Search over pressure for a wanted change in volume per atom of MgSn3O4 (P4mm)

The question was at which pressure the change in volume per atom of MgSn3O4 (P4mm) reaches -14.3 %, within 0.4 %. It was answered by calculations with MACE-MPA-0+D3(BJ) in MACE. Calculations are restricted to the settings 2, 4, 6 and 8 GPa, and no others can be run.

The search was started at 4 GPa, where -11.1 % was obtained. Too high a value was obtained, and one run does not show which way to go. A second run at 2 GPa gave -7.4 %. The last two runs, joined by a straight line, reach the target at about 5.7 GPa. The run at 6 GPa, the nearest available setting, gave -14.0 %. With this result the target of -14.3 % is reached within the tolerance, and the search was ended after three runs.